### Finding the biaxial strain in the (0001) plane that gives Hf7CN6 (R-3m) a target volume per atom

The question here is at which biaxial strain in the (0001) plane the volume per atom of Hf7CN6 (R-3m) reaches 11.733 Å³, within 0.030 Å³, and we answer it with PBEsol calculations in VASP. The calculations can only be carried out at -2, -1, 0, +1 and +2 %, so the answer has to come from among these settings.

Starting from 0 %, the result is 11.453 Å³.

Our current value is too low. Physics points the way here: stretching a crystal usually gives it more volume. Following that, we moved to +2 % and obtained 11.726 Å³. That is close enough to the target of 11.733 Å³, and no further runs are needed.